The goal is a Young's modulus of 237.5 GPa, within 10.0 GPa, among 13 crystals that contain iron. We calculate candidates one by one with PBE in GPAW. The following table gives the formation energy of the candidates, taken from earlier calculations.

| candidate | formation energy (eV/atom) |
|---|---|
| AlFeCo2 (P4/mmm) | -0.318 |
| AlFe2W (Heusler) | -0.201 |
| TaAlFe2 (Heusler) | -0.446 |
| Fe3Sb (Cu3Au type) | 0.125 |
| NbAlFe2 (Heusler) | -0.397 |
| TaNbAl2Fe4 (R-3m) | -0.422 |
| TiFeP (half-Heusler) | -0.691 |
| Fe4C (Pm-3m) | 0.119 |
| FeCu3 (Cu3Au type) | 0.219 |
| FeNi3 (Cu3Au type) | -0.092 |
| AlFe2Mo (Heusler) | -0.176 |
| FeSi2 (P4/mmm) | -0.359 |
| Fe3Pt (Cu3Au type) | -0.065 |

We choose candidates using a trend from earlier results for crystals that contain iron: where the formation energy is higher, the Young's modulus is mostly lower. Our first calculation, for TaAlFe2, yields 346.4 GPa. This is too high, so we move to a crystal with a higher formation energy: AlFe2Mo, with -0.176 eV/atom. It gives 164.8 GPa. A straight line through the last two results puts the target at a formation energy of about -0.284 eV/atom. Of the crystals left, AlFeCo2 comes nearest, with -0.318 eV/atom. It gives 262.8 GPa. Since the value is too high, we try AlFe2W, which has a higher formation energy (-0.201 eV/atom). It gives 168.4 GPa. This search finds no match. Going by the results and the rule that guides the search, the wanted formation energy lies between -0.318 eV/atom and -0.201 eV/atom. None of the candidates we have not yet tried fall in that window. The best result remains AlFeCo2's, at 262.8 GPa.